# Which biaxial strain in the (0001) plane gives WMoSeS3 (P3m1) the required volume per atom

We search for the biaxial strain in the (0001) plane that brings the volume per atom of WMoSeS3 (P3m1) to 17.70 Å³ within 0.02 Å³, using SevenNet-l3i5+D3(BJ) in SevenNet 0.13.0. We can run calculations only at -1.5, -1, -0.5 and 0 %.

The search begins at 0 %, which gives 17.96 Å³. The current result is too high, and stretching a crystal usually gives it more volume. The search therefore tries -1 % next and obtains 17.70 Å³. That result meets the tolerance, and the search ends after two runs.